# Screening films that contain cobalt to match a target density of states near the Fermi level

Which of 13 films that contain cobalt had a density of states near the Fermi level of 1.5 states/eV per atom, within 0.1 states/eV per atom? To find out, we calculated the density of states near the Fermi level of one candidate at a time, using LDA in the unnamed plane-wave code. For each candidate, the mean nearest-neighbour distance was available from earlier calculations, and we gathered these values into the table below.

| candidate | crystal structure | film | mean nearest-neighbour distance (Å) |
|---|---|---|---|
| FeCo2Pt(010) | C2/m | 7.7 Å | 2.40 |
| FeCo2Pt3(11-20) | – | 8 Å, Fe at the surface | 2.51 |
| CoGe(100) | C2/m | 11.3 Å | 2.32 |
| CoPt(11-20) | R-3m | 5.3 Å | 2.44 |
| CoRe2Mo(10-10) | – | 9 Å, Mo at the surface | 2.58 |
| Ti2CoCu(010) | P2_1/m | 9.0 Å | 2.33 |
| Al2CoNi(110) | P4/mmm | 9.9 Å | 2.39 |
| Al2CoCu(010) | Cmmm | 14.0 Å | 2.38 |
| Co2Ni2Pd(110) | I4mm | 5.3 Å | 2.39 |
| Fe3CoNiPt(11-20) | P3m1 | 4.0 Å | 2.36 |
| Co2Pt3Ir(11-20) | – | 8 Å, Ir at the surface | 2.53 |
| Co3Pd2PtO6(100) | C2/m | 12.7 Å | 1.84 |
| Co2MoB4(001) | Immm | 18.5 Å | 1.91 |

From earlier results we knew that, for films that contain cobalt, the density of states near the Fermi level mostly rose with the mean nearest-neighbour distance. So when we needed a higher density of states near the Fermi level, we looked at candidates with a larger mean nearest-neighbour distance. Our first calculation was for FeCo2Pt(010), which gave 1.2 states/eV per atom. Since the value was too low, the next candidate needed a larger mean nearest-neighbour distance. We took Co2Pt3Ir(11-20) (2.53 Å), which gave 1.5 states/eV per atom. This was the crystal we had been looking for, so the search stopped here.